### Setting the work function of TiPt (Pmma) through the thickness of a film with (001) faces

The question is at which thickness of a film with (001) faces the work function of TiPt (Pmma) reaches 4.274 eV, within 0.020 eV. It is answered by calculations with r2SCAN in VASP 6.6.1. All calculations use structures relaxed beforehand with PBEsol. At settings other than 4.8, 9.6, 14.5 and 19.3 Å, no runs could be done.

The first run, at 9.6 Å, gives 3.929 eV. The value lies below the target. To establish the direction of change, a further run is made at 19.3 Å, which yields 3.898 eV. The direction of the previous step is reversed, and the calculation at 4.8 Å gives 4.266 eV. This lies within the tolerance, and the search ends after three runs.